The question is which of 11 crystals of space group R-3m has an effective electron mass of 0.334 mₑ, within 0.009 mₑ. We calculate the effective electron mass one candidate at a time with LDA in SIESTA.

We already have the minimum direct gap of every candidate from earlier calculations. The table sums it up.

\begin{tabular}{lr}
\hline
candidate & minimum direct gap (eV) \\
\hline
CaP2C & 0.5 \\
InAlN2 & 2.2 \\
ZnSiN2 & 3.1 \\
RbBiS2 & 1.6 \\
LiAgCl2 & 3.1 \\
ZrNCl & 2.1 \\
Na3LiO2 & 1.1 \\
NaBiS2 & 1.5 \\
SiSn3S8 & 0.8 \\
KBiS2 & 1.7 \\
Mg2ZnCdO4 & 2.0 \\
\hline
\end{tabular}

Within crystals of space group R-3m, the effective electron mass is mostly larger when the minimum direct gap is larger, based on earlier results. We lean on that here.

Starting with Mg2ZnCdO4, we get an effective electron mass of 0.272 mₑ.

The result is below target, so a larger minimum direct gap is called for. InAlN2 has 2.2 eV and comes out at 0.333 mₑ.

This crystal fits the requirement, which wraps up the search after two runs.